The search covers 8 crystals of space group P4/mmm that contain oxygen, of which one with an effective hole mass of 1.4 mₑ, to within 0.1 mₑ, is required. Each candidate is calculated individually with PBE in SIESTA 5.4.2. The crystal structures had been relaxed beforehand with r2SCAN.

Previous calculations supply the following values of the minimum direct gap for the candidates.

```
candidate   minimum direct gap (eV)
SrZrAl2O6                     2.314
Ba2TaInO6                     1.958
Ba2TiPbO6                     1.139
Ti2SnPbO6                     1.275
ScPb2SbO6                     2.244
HfSnSO2                       0.708
KScHf2O6                      2.133
Sr3Hf2SnO9                    3.260
```

Earlier results for crystals of space group P4/mmm that contain oxygen show that those with a larger minimum direct gap mostly have a larger effective hole mass, and this guides the choice of candidates.

Ti2SnPbO6 is calculated first and gives 0.4 mₑ. This result is too low, so a crystal with a larger minimum direct gap is taken next: Sr3Hf2SnO9, with a minimum direct gap of 3.260 eV. It gives 1.3 mₑ. This crystal is therefore the one sought, and the search ends.